**The pressure required for a chosen mean nearest-neighbour distance in AlCo (CsCl type)**

For AlCo (CsCl type), which pressure brings the mean nearest-neighbour distance to 2.4030 Å, within 0.0020 Å? Each trial is a PET-OMAD-S calculation in UPET. The available settings are 0, 3, 6, 9 and 12 GPa. There are no runs at any other setting.

The first calculation, at 0 GPa, yields 2.4440 Å. Current value: too high. The physics says that pressure usually brings the atoms closer together, so the next setting is 6 GPa, and it yields 2.4186 Å. A straight line through the last two runs reaches the target at about 9.7 GPa. The nearest available setting is 9 GPa, which gives 2.4073 Å. That moved toward the target without reaching it. The next run, further on at 12 GPa, gives 2.3967 Å. The search ends without a match. The target of 2.4030 Å falls between the results for 9 GPa and 12 GPa, which are neighbours, but both miss the tolerance. 9 GPa comes closest with 2.4073 Å. Interpolating linearly gives about 10.2 GPa for the target.